# Selecting from crystals that contain silver by minimum optical phonon frequency

Of 10 crystals that contain silver, the aim was to identify one with a minimum optical phonon frequency of 86.0 cm⁻¹, to within 4.0 cm⁻¹. The minimum optical phonon frequency was obtained with r2SCAN in the unnamed code, candidate by candidate.

Before the search, the bulk modulus of every candidate was available from earlier work, and these values were tabulated as follows.

```
candidate   structure  bulk modulus (GPa)
AlGaAg2Se4        I-4               58.34
NiCuAgSn        F-43m              131.88
ScAlAg2O4       P-3m1              150.41
Al2CoAg       Heusler              149.37
LiAg7           Fm-3m               90.61
AgInTe2         I-42d               41.57
Ag3Br2Cl        P-3m1               46.96
NiCu2Ag        P4/mmm              156.48
LaAgO2           R-3m               99.15
NiCu2Ag        I4/mmm              157.13
```

Previous results for crystals that contain silver indicated that the bulk modulus and the minimum optical phonon frequency mostly rose together, with a higher bulk modulus usually meaning a higher minimum optical phonon frequency. This informed the selection.

First, Al2CoAg was calculated, with a result of 133.3 cm⁻¹. This was too high, so a crystal with a lower bulk modulus was tried next: LaAgO2, with a bulk modulus of 99.15 GPa. It gave 84.3 cm⁻¹. With 84.3 cm⁻¹, LaAgO2 met the target, and the search ended after two runs.